Using VASP 6.6.1 with r2SCAN, the search determines the strain along [010] under uniaxial stress at which the transverse strain of Si4Ge4Sn3Pb (Cm) equals -0.22 %, within a tolerance of 0.02 %. Calculations are limited to a fixed set of settings, namely -1, -0.5, +0.5 and +1 %.

At +0.5 %, the starting point, the result is -0.10 %.

The value obtained so far is too high. Because a crystal that is stretched in one direction usually shrinks across it, the search moves to +1 %, which gives -0.21 %.

Since the result falls inside the tolerance, the search is complete after two runs.